We search for the share of Si replaced by Sn that sets the lattice parameter a of Si (I4/mmm) to 7.574 Å within 0.080 Å. Each run uses PBEsol in CP2K. Calculations are available only at 0, 25, 50, 75 and 100 %.

Our first run uses 100 % and returns 8.150 Å. A value that is too high results from the first, extreme setting. Only the settings on one side stay in play. 75 % follows and gives 7.804 Å. Fitting a straight line to the last two points gives roughly 58 %. The nearest setting we can use is 50 %. It returns 7.412 Å. The search ends without a setting inside the tolerance. The target, 7.574 Å, falls between the results of the neighbours 50 % and 75 %. Of these, 50 % is closer, at 7.412 Å. A linear estimate places the target at about 60 %.